The aim here is to find the biaxial strain in the (001) plane at which ScAlGa2N4 (P-42m) attains a volume per atom of 11.77 Å³, to within 0.01 Å³. The answer comes from calculations with PET-OMAD-S, run in UPET 0.3.1. Calculations are available only at the following settings: -1, -0.5, 0, +0.5 and +1 %.

An initial run is made at 0 %, and it gives 11.83 Å³.

It is well established that stretching a crystal usually gives it more volume. As the current result was too high, the setting -0.5 % was the sensible next choice, and it returned 11.79 Å³.

The step helped but fell short, so the setting is pushed on to -1 %, giving 11.73 Å³.

No setting met the target. The results at -1 % and -0.5 %, which are neighbouring settings, bracket 11.77 Å³, yet neither lies within the tolerance. The closer of the two is -0.5 %, at 11.79 Å³, and a straight-line interpolation between them reaches the target near -0.67 %.